**Going through crystals that contain manganese for one with the wanted maximum zone-centre phonon frequency without LO shift**

Which of these 12 crystals that contain manganese has a maximum zone-centre phonon frequency without LO shift of 701 cm⁻¹, give or take 10 cm⁻¹? We work through them one by one with SevenNet-0 runs in SevenNet.

We already have the mean atomic mass for all candidates, listed here:

```
candidate    structure  mean atomic mass (u)
NbMnFe4         P6_3mc                  61.9
Mn2FePt9        P4/mmm                 160.1
Mn2AlSb           P2_1                  64.7
TiMnO4            Cmmm                  27.8
MnO           wurtzite                  35.5
EuScMn4P4         P2/m                  54.1
MnZnCrAl9        P-6m2                  34.6
GdMn2AlAs         I4mm                  73.8
YMn2O4            C2/c                  37.5
MnCdTe2           P3m1                 105.6
Mn3Al6NiCu2       P2/m                  42.7
LiMn2Te4        spinel                  89.6
```

Earlier results for crystals that contain manganese show that those with a higher mean atomic mass mostly have a lower maximum zone-centre phonon frequency without LO shift, which helps pick the next candidate.

First candidate: EuScMn4P4, with a maximum zone-centre phonon frequency without LO shift of 362 cm⁻¹. Too low, so we chose MnZnCrAl9, with a lower mean atomic mass of 34.6 u. It gives 365 cm⁻¹. Below target. Next is TiMnO4, with a lower mean atomic mass (27.8 u). Result: 696 cm⁻¹. That settles it: this is the crystal we were looking for.